For BaZr2PbO6 (Amm2), the lattice parameter b is to reach 5.7954 Å, within 0.0060 Å. The pressure needed for this is found with r2SCAN calculations in VASP. The available runs are limited to 0, 3, 6, 9 and 12 GPa.

A first run is made at 0 GPa. The result is 5.9139 Å. The next run uses 3 GPa and gives 5.8804 Å. This choice follows from the last result, which was too high, and from the fact that pressure usually shortens the lattice parameters. A linear estimate from the last two runs puts the target near 10.6 GPa. The closest available setting is 12 GPa, which gives 5.7960 Å. With this, the target is reached. Three runs were needed in total.